Which of 11 crystals that contain oxygen has a shear modulus of 113 GPa, within 4 GPa? Candidates were calculated one after another with PBE in VASP 6.6.1.

Values of the volume per atom from earlier calculations are available for all candidates and are collected in the table below.

```json
[
  {"candidate": "MoTeO6 (P4mm)", "volume per atom (Å³)": 14.01},
  {"candidate": "Sr3SnO (Pm-3m)", "volume per atom (Å³)": 27.80},
  {"candidate": "NbRuO4 (Cmmm)", "volume per atom (Å³)": 11.45},
  {"candidate": "LaGa2BiO6 (P4/mmm)", "volume per atom (Å³)": 11.95},
  {"candidate": "SiPbO3 (cubic perovskite)", "volume per atom (Å³)": 10.52},
  {"candidate": "MoO3 (ReO3 type)", "volume per atom (Å³)": 13.92},
  {"candidate": "Sr2HfPbO6 (P4/mmm)", "volume per atom (Å³)": 14.88},
  {"candidate": "Cu2SeO (P-4m2)", "volume per atom (Å³)": 15.57},
  {"candidate": "Hf8O13 (R-3)", "volume per atom (Å³)": 14.15},
  {"candidate": "Ca4BiSbO (I4mm)", "volume per atom (Å³)": 26.61},
  {"candidate": "Li2PbO2 (C2/c)", "volume per atom (Å³)": 15.07}
]
```

For crystals that contain oxygen, earlier results indicate that the shear modulus is mostly lower where the volume per atom is larger. This served as a guide in the search.

For Sr2HfPbO6, the first candidate, the calculated shear modulus is 76 GPa. The result falls short of the target. Moving to a smaller volume per atom, we calculated SiPbO3 (10.52 Å³) and obtained 116 GPa. This crystal is therefore the one sought, and the search ended after two runs.